The task is to determine the thickness of a film with (11-20) faces that brings the mean nearest-neighbour distance of InBP2 (R3m) to 2.1013 Å, allowing a deviation of 0.0009 Å. Each run is a PET-OMat-S calculation in UPET. Consider only 3.6, 5.4, 7.3 and 9.1 Å, since runs at any other setting are not possible here.

A first calculation at 3.6 Å gives 2.0446 Å. At the outermost setting the value is too low. The remaining candidates all lie on one side, and the next is 5.4 Å. This run gives 2.0803 Å. Right direction, too small a step. At 7.3 Å the calculation gives 2.0994 Å. The change was in the right direction but insufficient. Continuing to 9.1 Å gives 2.1016 Å. Since this agrees with the target 2.1013 Å within the tolerance, the search stops here.